At which biaxial strain in the (001) plane does the mean nearest-neighbour distance of CrO (P4_2/mmc) reach 1.9808 Å, within 0.0006 Å? Calculations with SCAN in VASP can answer this. Runs were possible at a fixed set of settings only. These were -1.6, -0.8, 0, +0.8 and +1.6 %.

The search begins at 0 %, with a result of 1.9852 Å. It is known that stretching a crystal usually moves its atoms apart. With the value too high, the search turns to -1.6 %. The result there is 1.9788 Å.

Draw a straight line through the last two points. It reaches the target near -1.10 %. At -0.8 %, the nearest option, the result is 1.9820 Å. The search ends without a match. The target of 1.9808 Å lies between the results for -1.6 % and -0.8 %, two neighbouring settings. Neither result is within the tolerance. The closest is -0.8 %, with 1.9820 Å. A straight line between the two results reaches the target at about -1.10 %.

Below is a list of every run, from first to last.

```json
[
  {"strain (%)": 0, "mean nearest-neighbour distance (Å)": 1.9852},
  {"strain (%)": -1.6, "mean nearest-neighbour distance (Å)": 1.9788},
  {"strain (%)": -0.8, "mean nearest-neighbour distance (Å)": 1.9820}
]
```